## Search among crystals of space group Pca2_1 for a specified minimum direct gap

Target: a minimum direct gap of 1.8 eV, within 0.1 eV, among 8 crystals of space group Pca2_1. Each candidate is calculated in turn with r2SCAN in the unnamed plane-wave code. For each candidate, the mean nearest-neighbour distance is already known from earlier calculations:

\begin{tabular}{lr}
\hline
candidate & mean nearest-neighbour distance (Å) \\
\hline
HfO2 & 2.06 \\
LiSiNO & 1.71 \\
HfS2 & 2.53 \\
HfSe2 & 2.64 \\
TiS2 & 2.37 \\
ZrS2 & 2.54 \\
ZrO2 & 2.07 \\
ZnAlNO & 1.87 \\
\hline
\end{tabular}

Guided by earlier results for crystals of space group Pca2_1, where a larger mean nearest-neighbour distance mostly came with a smaller minimum direct gap, the search picks candidates accordingly. The first candidate is ZnAlNO, and its minimum direct gap comes out as 2.7 eV. That is too high, so a crystal with a larger mean nearest-neighbour distance is next: HfO2, with a mean nearest-neighbour distance of 2.06 Å. It gives 5.2 eV. The result for HfO2 moved away from the target, against the rule of thumb, so mean nearest-neighbour distance is not all that counts. The search continues. Next, ZrS2, picked for its larger mean nearest-neighbour distance of 2.54 Å because the last value was too high. It returns 1.5 eV. The next choice follows a straight line through the last two results, which reaches the target at a mean nearest-neighbour distance near 2.50 Å. Nearest remaining is HfS2 (2.53 Å), with 1.8 eV. Since this crystal fits, the search stops after four runs.